The question here is which of 11 crystals that contain oxygen has a volume per atom of 10.106 Å³, within 0.200 Å³. We calculate the volume per atom for one candidate at a time with CHGNet 0.3.0+D3(BJ) in the chgnet package.

The mean atomic mass is already known for every candidate, as listed below.

| candidate | structure | mean atomic mass (u) |
|---|---|---|
| LiNbO3 | R-3 | 29.6 |
| TiO2 | P4_2/nmc | 26.6 |
| LiCoO2 | R-3m | 24.5 |
| In2O3 | R-3c | 55.5 |
| NbAlO4 | P-4m2 | 30.6 |
| GeSn3O8 | C2/m | 46.4 |
| Si3GeO8 | Pmmm | 23.7 |
| H2O | I4_1/amd | 6.0 |
| Sc3Ga3WO12 | R3 | 37.9 |
| Sr2NiPtO6 | P-3m1 | 52.5 |
| Ba2TiPbO6 | Fm-3m | 62.6 |

Among crystals that contain oxygen, a higher mean atomic mass has mostly gone together with a larger volume per atom in earlier results, which helps guide the choice here.

Starting with Sr2NiPtO6, we get 12.866 Å³.

To bring the value down, we choose a crystal with a lower mean atomic mass, namely LiNbO3 (29.6 u). The result is 11.110 Å³.

That is too high. The next candidate, LiCoO2, has a lower mean atomic mass (24.5 u) and gives 7.972 Å³.

From the last two results, a straight line suggests a mean atomic mass of about 28.0 u. Among the remaining crystals, TiO2 with 26.6 u is closest. It gives 10.014 Å³.

So this crystal matches within the tolerance, and the search stops here.